# Tuning the minimum direct gap of ZrHf3Se8 (Amm2) by biaxial strain in the (001) plane

At which biaxial strain in the (001) plane does the minimum direct gap of ZrHf3Se8 (Amm2) reach 0.50 eV, within 0.01 eV? Calculations with r2SCAN in the unnamed plane-wave code answer the question. The geometries come from an earlier relaxation with PBEsol. Calculations are available only at -1.5, -1, -0.5 and 0 %.

Starting at 0 %, the result is 0.61 eV. At the first setting, which lies at the edge of the range, the value was too high. The search continues on the only side left, with -0.5 %, and the result is 0.56 eV.

Drawing a straight line through the last two results puts the target near -1.10 %. The run is made at -1 %, the nearest available setting, and gives 0.50 eV. Since the value is now within the tolerance, no further runs are needed. The search took three runs in all.